This search looks for the pressure that gives SiC (zinc blende) a mean nearest-neighbour distance of 1.8751 Å, to within 0.0010 Å. Each run is an MEAM calculation in LAMMPS 22 Jul 2025. Calculations are available only at 0, 2, 4 and 6 GPa.

The search starts at 0 GPa. This gives 1.8877 Å. The result so far was too high. Since pressure usually brings the atoms closer together, the next run used 2 GPa. It gave 1.8823 Å.

By a linear estimate, the target lies at about 4.7 GPa. The run is made at 4 GPa, the nearest possible setting. It yields 1.8772 Å. The direction was right, but the step was too short. A run at 6 GPa follows. The result is 1.8722 Å. The search ended without a suitable setting. The settings 4 GPa and 6 GPa are neighbours, and the target lies between their results. Neither result is within the tolerance. The closest is 4 GPa, with 1.8772 Å. Linear interpolation places the target of 1.8751 Å at about 4.8 GPa.

Each run described above is listed below. The rows follow the order of the runs.

| pressure (GPa) | mean nearest-neighbour distance (Å) |
|---|---|
| 0 | 1.8877 |
| 2 | 1.8823 |
| 4 | 1.8772 |
| 6 | 1.8722 |